For MgSnO2 (P4mm), the pressure giving a band gap of 0.879 eV, with a tolerance of 0.040 eV, was searched for. The calculations were carried out at the PBE+D3(BJ) level using VASP 6.6.1. Only the settings 0, 2, 4 and 6 GPa can be used for the runs.

At 0 GPa, a value of 1.462 eV was obtained in the first run. A value above the target was obtained in the first run, which used a setting at one end of the range. The search is therefore continued on the one remaining side, with 4 GPa. The result is 0.867 eV. This lies within the tolerance, and the search is ended.